Here we ask which of 8 crystals of space group P1 that contain nitrogen comes within 0.070 km/s of a longitudinal speed of sound of 9.659 km/s. Calculations with PBEsol in VASP 6.6.1 are run for one candidate after another.

Earlier calculations give us a starting point: the volume per atom of each candidate, shown in the table below.

| candidate | volume per atom (Å³) |
|---|---|
| Al3In2BN6 | 10.885 |
| ZrTiSi2N4O2 | 14.343 |
| YAl2Ga2InN6 | 12.487 |
| SiGe3N4O2 | 13.355 |
| TiGe3N4O2 | 14.629 |
| Al3InB2N6 | 9.342 |
| Ti3GeN4O2 | 15.827 |
| Ti2SiGeN4O2 | 14.715 |

When choosing among crystals of space group P1 that contain nitrogen, it helps that a larger volume per atom has mostly gone with a lower longitudinal speed of sound in earlier results for such crystals. We let this guide the search.

First up is ZrTiSi2N4O2. Its longitudinal speed of sound is 7.330 km/s. That is too low, so next we take a crystal with a smaller volume per atom: Al3In2BN6, whose volume per atom is 10.885 Å³. It gives 8.142 km/s. Too low. The next candidate should have a smaller volume per atom, so we pick Al3InB2N6, with 9.342 Å³, and get 9.672 km/s. With that, this crystal meets the target of 9.659 km/s, and no further candidates need checking.